The question addressed is which biaxial strain in the (0001) plane brings the volume per atom of NaTi2BiO6 (R3) to 11.357 Å³, within 0.040 Å³. Answers are obtained from r2SCAN calculations carried out in VASP 6.6.1. Calculations are available only at the following settings: -2.4, -1.2, 0, +1.2 and +2.4 %.

The search begins at 0 %, where the result is 11.743 Å³. So far the value is too high. It is known that stretching a crystal usually gives it more volume. The search therefore moves to −1.2 %, and the result is 11.555 Å³. A linear estimate from the two latest runs gives approximately −2.5 %. The nearest available setting is −2.4 %, where the result is 11.380 Å³. This is within the tolerance around the target, and no further runs are needed. The search required three runs in total.